Volume per atom of TiNbRu2 (Heusler) as a function of pressure

Search for the pressure that brings the volume per atom of TiNbRu2 (Heusler) to 15.1 Å³, within 0.1 Å³. The values are calculated with PBE in SIESTA 5.4.2. The set of possible settings is fixed. It consists of 0, 5, 10 and 15 GPa.

A first calculation at 0 GPa yields 15.4 Å³. Because pressure lowers the volume per atom and the current value is too high, the next setting to try is 5 GPa. This yields 15.1 Å³. The tolerance is met. The search stops here.